# Phonon-limited electron mobility at 300 K along the stress of BeHgS2 (R3m) as a function of strain along [0001] under uniaxial stress

Target: a phonon-limited electron mobility at 300 K along the stress of 432.6 cm²/(V s) for BeHgS2 (R3m), within 2.0 cm²/(V s). Setting varied: strain along [0001] under uniaxial stress. Method: PBEsol in Quantum ESPRESSO. Mobilities combine HSE06 bands (VASP) with GGA electron–phonon couplings (Quantum ESPRESSO). Values are available at 0, +1.2, +2.4 and +3.6 %. Other settings have no entries.

At 0 %, the first run gives 401.4 cm²/(V s). The first result, from an end setting, was too low. Settings on one side are all that is left. We try +1.2 % next. The result is 420.0 cm²/(V s).

A linear estimate from the last two runs gives about +2.0 %. We run at the nearest setting, +2.4 %, and get 433.1 cm²/(V s). The target is met within the tolerance. The search ends after three runs.